## Selecting one of the crystals of space group P-6m2 by its mean nearest-neighbour distance

With optB88-vdW in CP2K 2026.2, 12 crystals of space group P-6m2 are calculated one at a time until a mean nearest-neighbour distance within 0.030 Å of 2.456 Å is found.

The mean atomic mass of each candidate is already known and is listed below.

| candidate | mean atomic mass (u) |
|---|---|
| B2AsN | 28 |
| WMoTe4 | 132 |
| TaMo3S8 | 60 |
| Y4SbAsS3 | 72 |
| Y4Sb2S3 | 77 |
| W3SnTe2Se6 | 117 |
| HfW3Te2Se6 | 122 |
| NbPF | 48 |
| ReWSe2S2 | 99 |
| WMoSe4 | 99 |
| WMoS4 | 68 |
| HfWC2 | 97 |

Among crystals of space group P-6m2, earlier calculations indicate that a higher mean atomic mass usually goes with a larger mean nearest-neighbour distance, and the search is guided accordingly. First to be calculated is ReWSe2S2, with 2.496 Å. Since the value lies above the target, Y4Sb2S3 is chosen for its lower mean atomic mass of 77 u. Its result is 2.817 Å. Deviation from the rule for Y4Sb2S3: result further from target. The mean atomic mass is not all that counts. Search continued. Since the value lies above the target, NbPF is chosen for its lower mean atomic mass of 48 u. Its result is 2.440 Å. This crystal is therefore the one sought, and no further candidates are examined.